Calculations with PBE, performed in Quantum ESPRESSO, are used to locate the biaxial strain in the (001) plane at which Ba2CaTi3O9 (Amm2) has a strain normal to the plane of 0.5 %, within 0.1 %. Within this study, a crystal can be computed at -1.5, -0.75, +0.75 and +1.5 % only.

A first calculation at +1.5 % yields −0.9 %. It is well established that a crystal that is stretched in a plane usually gets thinner across it. As the current result was too low, the setting −0.75 % was the sensible next choice, and it returned 0.5 %. The value is acceptably close to 0.5 %, and no further runs are required.